The question here concerns Al4C3 (R-3m): what pressure brings its lattice parameter c to 25.00 Å, give or take 0.02 Å? Calculations with PET-OMat-S, carried out in UPET, provide the answer. Runs can be made at 0, 2, 4 and 8 GPa, but not at values in between or beyond these.

The first run, at 0 GPa, gives 25.10 Å.
The result up to this point is too high. It is known that pressure usually shortens the lattice parameters, so the setting has to be shifted accordingly, and with 4 GPa the calculation gives 24.88 Å.
A linear estimate from the last two runs places the target at roughly 1.8 GPa, so the next run is at the nearest available setting, 2 GPa. It gives 24.99 Å.
That is within the tolerance around the target of 25.00 Å, which brings the search to an end.